# Search over biaxial strain in the (10-10) plane for a target maximum zone-centre phonon frequency without LO shift of AlSb (wurtzite)

The aim was to find the biaxial strain in the (10-10) plane at which the maximum zone-centre phonon frequency without LO shift of AlSb (wurtzite) reached 334.0 cm⁻¹, within 0.7 cm⁻¹. This was answered with PBEsol calculations in VASP. The set of settings was fixed in advance at -2.25, -1.5, -0.75 and 0 %, so runs could be made at these values only.

A first run at 0 % gave 319.1 cm⁻¹. With the first run already at the end of the available settings and its result too low, only one side was left to search. The run at -0.75 % followed and gave 323.8 cm⁻¹. From the last two runs, a linear estimate pointed to about -2.38 %. At -2.25 %, the nearest setting available, the result was 333.8 cm⁻¹. This was close enough to 334.0 cm⁻¹, and the search was closed after three runs.